FeAuTeO (Cmme), maximum atomic spin moment. Want 3.289 μB, within 0.004 μB. Will scan biaxial strain in the (001) plane. PBE calculations in VASP. The available settings are -2.25, -1.5, -0.75 and 0 %. Nothing in between can be run.

First run at 0 %: 3.371 μB. The first run used the setting at one end of the range. Its value was too high. Only settings on one side are left, so −1.5 % is next. It gives 3.318 μB.

From a straight line through the last two results: about −2.32 %. Nearest setting, −2.25 %, gives 3.288 μB. That is within the tolerance. We stop here.